Which of 11 crystals of space group I4/m that contain tantalum has a density of 14.7 g/cm³, to within 0.3 g/cm³? We calculate the density with PBEsol in the unnamed plane-wave code, one candidate at a time. We start from the mean atomic mass of the candidates, known in advance and given in the following table.

| candidate | mean atomic mass (u) |
|---|---|
| Sr2HfTaO6 | 63 |
| LaTaPb2O6 | 83 |
| TaPt4 | 192 |
| TaFePb2O6 | 75 |
| Ta4NbC4 | 96 |
| Ta5As4 | 134 |
| ZrTa4 | 163 |
| Ta4W | 182 |
| Ta5Sb4 | 155 |
| Ta4Nb | 163 |
| ScTaPb2O6 | 74 |

Earlier results for crystals of space group I4/m that contain tantalum show that those with a higher mean atomic mass mostly have a higher density. We use this to guide the choice.

First we calculate Ta5As4 and find 12.3 g/cm³.

We fall short of the target, so the next candidate is ZrTa4, with a higher mean atomic mass of 163 u. Its result is 14.6 g/cm³.

This value is within the tolerance, so this crystal is the one we wanted.